For ZrHfO4 (P-4m2), the biaxial strain in the (001) plane is sought at which its volume per atom comes to 11.005 Å³, within 0.020 Å³, by means of PBEsol calculations performed with Quantum ESPRESSO 7.5. Calculations are available only at -2.25, -1.5, -0.75 and 0 %, so the answer can be given only in terms of these settings.

The first setting tried is -1.5 %, which gives 10.738 Å³. The present value is too low. Given that stretching a crystal usually gives it more volume, the appropriate step is towards -0.75 %, and the run at that setting returned 10.864 Å³. From a straight line through the last two results, the target should be reached at about +0.09 %, and the run at the nearest available setting, 0 %, yields 10.993 Å³. The result is thus within the tolerance, which concludes the search after three runs.